Dependence of the lattice parameter b of FeC5O5 (C2/c) on pressure

At which pressure does the lattice parameter b of FeC5O5 (C2/c) reach 6.618 Å, within 0.020 Å? r2SCAN+D3(BJ) calculations in VASP are used to find out. Runs are available only at 0, 1.5, 3 and 6 GPa.

A first calculation at 1.5 GPa yields 6.423 Å. Because pressure usually shortens the lattice parameters, a value that is too low calls for a move toward 0 GPa. That run gives 6.610 Å. This is within the tolerance, and the search ends.